Finding the pressure at which TaInAg2O5 (P4mm) reaches a target mean nearest-neighbour distance

We want the pressure at which TaInAg2O5 (P4mm) has a mean nearest-neighbour distance of 2.0910 Å, give or take 0.0020 Å. To find it we run r2SCAN calculations with VASP. What we have to work with is a fixed set of settings, namely 0, 5, 10 and 15 GPa.

First we try 5 GPa. That gives 2.0775 Å.

The value so far is too low, and since pressure usually brings the atoms closer together, the next setting to try is 0 GPa, which gives 2.0923 Å.

That result is within the tolerance, and the search ends.